Sought here is the biaxial strain in the (0001) plane that gives ZnGeO3 (R3c) an in-plane stress of -7.273 GPa within 0.900 GPa. The values come from PBE+D3 in CP2K. At settings other than -2, -1, +1 and +2 %, no runs can be done.

At -1 %, the first run gives -4.429 GPa. The value so far is too high. Since more stretching needs more tensile stress, the next run moves to -2 %, which gives -9.159 GPa. Neither -2 % nor -1 % hits the target of -7.273 GPa within the tolerance, although the two neighbouring settings bracket it. With -9.159 GPa, -2 % comes closest. On a straight line between their results, the target falls at about -1.6 %.